Calculations with G0W0@PBEsol in VASP, one candidate at a time, should find which of 12 crystals that contain gallium has a band gap of 3.0 eV within 0.1 eV. The crystal structures come from an earlier relaxation with PBEsol. For every candidate, we already know the mean atomic mass, listed here:

| candidate | mean atomic mass (u) |
|---|---|
| Ga3AlN4 (Pm-3m) | 36.52 |
| AlGaPN (Pmc2_1) | 35.42 |
| Al3GaP4 (P-43m) | 34.32 |
| GaAlN2 (R3m) | 31.18 |
| GaAgSeS (I2_12_12_1) | 72.16 |
| InGaZnO4 (R3m) | 44.85 |
| AlGa2N3 (P6_3mc) | 34.74 |
| Ga2InN3 (P-3m1) | 49.38 |
| Ga2AsP (Cm) | 61.34 |
| YAl2GaN4 (P-42m) | 33.58 |
| Y3GaN4 (P-43m) | 49.06 |
| AlGa2As2P (I-4m2) | 57.87 |

Among crystals that contain gallium, a higher mean atomic mass mostly goes with a smaller band gap, as earlier results show. The search uses this to choose its candidates.

1. The first candidate, Al3GaP4, gives 2.2 eV.
2. Too low, so we pick a crystal with a lower mean atomic mass, namely GaAlN2 at 31.18 u. It yields 4.1 eV.
3. A linear estimate from the last two results points to a mean atomic mass near 33.00 u. The closest remaining candidate is YAl2GaN4 (33.58 u), which yields 3.0 eV.

This value meets the target of 3.0 eV, so the search has found its crystal.